Using PET-MAD-S 1.6+D3(BJ) in UPET, we calculate the density of 10 crystals that contain sulfur one by one until one reaches 4.7 g/cm³ within 0.2 g/cm³.

For every candidate, we know the mean atomic mass in advance, as the table shows.

\begin{tabular}{lr}
\hline
candidate & mean atomic mass (u) \\
\hline
MoTeS (P-3m1) & 85.20 \\
In2SeS (P-3m1) & 85.17 \\
Na8Se3S (Pm-3m) & 37.74 \\
WS2 (P6\_3/mmc) & 82.65 \\
TiSiS4 (P-4m2) & 34.03 \\
Bi2Sb2Te2SeS3 (Pm) & 109.18 \\
In2CdS4 (spinel) & 67.18 \\
PtSnS4 (P2/m) & 73.67 \\
Ga2SeS (P-3m1) & 62.62 \\
GaCuTeS (R3m) & 73.23 \\
\hline
\end{tabular}

Earlier results for crystals that contain sulfur show that those with a higher mean atomic mass mostly have a higher density. This guides the choice of candidates.

The search starts with In2SeS and yields 5.1 g/cm³. Since the value lies above the target, we choose a lower mean atomic mass and calculate WS2 (82.65 u), which gives 7.6 g/cm³. Contrary to the rule of thumb, WS2 takes the value further from the target. The mean atomic mass alone does not decide the outcome, and we continue. Since the value lies above the target, we choose a lower mean atomic mass and calculate Na8Se3S (37.74 u), which gives 2.6 g/cm³. A linear estimate from the last two results suggests a mean atomic mass of about 56.60 u. Among those left, Ga2SeS is closest with 62.62 u. Its result is 4.6 g/cm³. This crystal meets 4.7 g/cm³, and the search concludes.